# Worked example: searching crystals of four elements for a target volume per atom

Let us find, among 9 crystals of four elements, one whose volume per atom is 17.37 Å³ within 0.50 Å³. We calculate the candidates one by one with PET-OMat-S in UPET 0.3.1.

Each candidate's mean atomic mass is known in advance and listed here.

| candidate | mean atomic mass (u) |
|---|---|
| Ti2TaNbCo12 (I4/mmm) | 67.3 |
| Al4Fe2CoNi (P4/mmm) | 42.2 |
| TaBiSb2O10 (Amm2) | 56.7 |
| Na2Al2SiSb (P4mm) | 41.6 |
| Ca2SnPb3Sb2 (P-4m2) | 133.0 |
| Ti4Co7Si3Ge3 (R3m) | 53.3 |
| Zr2InFeCo (Cmmm) | 82.4 |
| TiTaV2O8 (P2/m) | 38.2 |
| V3WSi2C2 (P3m1) | 52.1 |

Earlier results for crystals of four elements show that those with a higher mean atomic mass mostly have a larger volume per atom. We use this to guide the choice. As a first try we take Al4Fe2CoNi. The calculated volume per atom is 11.71 Å³. Since the result is too low, Ti2TaNbCo12 comes next. Its mean atomic mass of 67.3 u is higher. The calculation gives 11.74 Å³. This is too low, so a crystal with a higher mean atomic mass is chosen next: Zr2InFeCo, with a mean atomic mass of 82.4 u. It gives 17.44 Å³. This crystal fits the target, and the search is done.